Identification of a crystal with a specified density of states near the Fermi level among crystals that contain indium

This record covers a search among 13 crystals that contain indium for a density of states near the Fermi level of 0.17 states/eV per atom within 0.01 states/eV per atom. The density of states near the Fermi level of each candidate was calculated individually, using PBE in CP2K.

The mean nearest-neighbour distance of each candidate was already known from earlier calculations and is listed below.

```
candidate    structure  mean nearest-neighbour distance (Å)
Zr2InS3          P-3m1                                2.730
Ga3In2As4N         R3m                                2.384
In3Cu7              C2                                2.656
InCu2Au          F-43m                                2.762
InAgSn              Cm                                3.107
Al3In       Cu3Au type                                3.009
GaInBi2         P4/mmm                                3.332
In2NiCu2Au       P-6m2                                2.613
Ca4InBi           P4mm                                3.264
InCd           WC type                                3.297
YInCu2         Heusler                                2.889
InCuSe2            R3m                                2.512
VInAsN            P3m1                                2.269
```

The candidates were ordered using a trend found in earlier results for crystals that contain indium: those with a larger mean nearest-neighbour distance mostly had a higher density of states near the Fermi level.

The search started with Ga3In2As4N, which gave 0.11 states/eV per atom. The value was below the target. InCuSe2 followed, with a larger mean nearest-neighbour distance of 2.512 Å, and yielded 0.17 states/eV per atom. This crystal matched the requirement, and the search ended after two runs.